Among 13 tin-doped crystals, we calculate the maximum gap near the Fermi level of one candidate at a time with HSE06 in the unnamed plane-wave code, looking for one within 0.100 eV of 1.649 eV.

From previous calculations, the candidates have these values of distance to the site's neighbours:

| candidate | crystal structure | defect | mean distance to neighbours (Å) |
|---|---|---|---|
| MgPb5Se4S2 | C2/m | Sn-doped, cell of 48 atoms | 3.05 |
| Na3InP2O8 | C2/m | Sn-doped, cell of 56 atoms | 1.93 |
| ZrO2 | Pca2_1 | Sn-doped, cell of 24 atoms | 2.16 |
| SiS2 | I-42d | Sn-doped, cell of 48 atoms | 2.40 |
| Ti3PbO7 | P2_1/m | Sn-doped, cell of 44 atoms | 2.41 |
| BaLaAlS4 | P2_1/m | Sn-doped, cell of 28 atoms | 2.48 |
| InSb | wurtzite | Sn-doped, cell of 36 atoms | 2.79 |
| MgB4 | Pnma | Sn-doped, cell of 40 atoms | 2.29 |
| Y2O3 | C2/m | Sn-doped, cell of 30 atoms | 2.46 |
| NbAlO4 | C2/m | Sn-doped, cell of 36 atoms | 2.03 |
| CaAl2O4 | P2_1/m | Sn-doped, cell of 28 atoms | 2.16 |
| ZnO | wurtzite | Sn-doped, cell of 36 atoms | 2.19 |
| LaVO4 | P2_1/c | Sn-doped, cell of 24 atoms | 1.97 |

Past results for tin-doped crystals point the way, since a larger distance to the site's neighbours in these crystals has mostly come with a smaller maximum gap near the Fermi level.

The search begins with Sn-doped Ti3PbO7, giving 2.696 eV.

The result is above the target, so we turn to a crystal with a larger distance to the site's neighbours, namely Sn-doped BaLaAlS4 (2.48 Å), which gives 1.644 eV.

This is the crystal we were looking for.